The question is which strain along [0001] under uniaxial stress brings the uniaxial stress of TiSiC2 (P6_3mc) to -2.493 GPa, with a tolerance of 0.300 GPa. It is answered with PBEsol calculations in VASP. Only the following settings can be computed: -1.6, -0.8, +0.8 and +1.6 %.

The initial run is at +1.6 %. It gives 3.025 GPa. The value so far is too high. Since more stretching needs more tensile stress, the next setting is +0.8 %, which gives 1.480 GPa. From a straight line through the two latest points, the target lies at about -1.26 %. At -1.6 %, the nearest setting, the result is -2.629 GPa. This is within the tolerance, and the search ends here.